## Picking one of the crystals of space group Imm2 by its formation energy

The task is to find, among 12 crystals of space group Imm2, a crystal whose formation energy is -1.8739 eV/atom within 0.1000 eV/atom. The calculations use MACE-MPA-0+D3(BJ) in MACE. They are done one candidate at a time.

Previous calculations already give one property for each candidate. That property is the volume per atom. The table shows it.

```
candidate   volume per atom (Å³)
Al2SeS2                     22.2
SiCO4                       12.6
In2SeS2                     27.1
Al2InSbAs2                  26.1
BaHfAl2O6                   11.1
BaSrZr2O6                   14.7
P3N5                         9.2
Mg2ZnBe2O5                   9.6
Mg6SiGeSn                   22.0
Mg3Zn4O7                    12.0
AlGaInSb3                   30.6
Mo2TeS3                     19.5
```

We know something from earlier results. In crystals of space group Imm2, the formation energy is mostly higher when the volume per atom is larger. The search uses this.

The first candidate is Mg6SiGeSn. Its formation energy comes out as -0.1919 eV/atom. The last result is too high. So the next candidate has a smaller volume per atom: Mg3Zn4O7, at 12.0 Å³. It gives -2.1133 eV/atom. Linear estimate from the last two results: volume per atom about 13.2 Å³. Closest remaining candidate SiCO4 (12.6 Å³) gives -1.8896 eV/atom. This crystal is the one sought. The search took three runs.